The mean nearest-neighbour distance of Pt6Si2Ge (P-6) as a function of the strain along [0001] under uniaxial stress

This part of the report searches for the strain along [0001] under uniaxial stress that gives Pt6Si2Ge (P-6) a mean nearest-neighbour distance of 2.4405 Å, within 0.0010 Å, based on calculations with r2SCAN in VASP. Only the settings -2, -1, 0, +1 and +2 % were available for the runs.

The first run, at +1 %, gives 2.4487 Å.

This value is higher than the target, and to find out which way to go a second run was made at 0 %, which gives 2.4566 Å.

According to a straight line through the last two points, the target lies at about +2.0 %. The nearest setting that can be used is +2 %, which gives 2.4408 Å.

The run at +2 % gives 2.4408 Å, which meets the target of 2.4405 Å, so the search ends after three runs.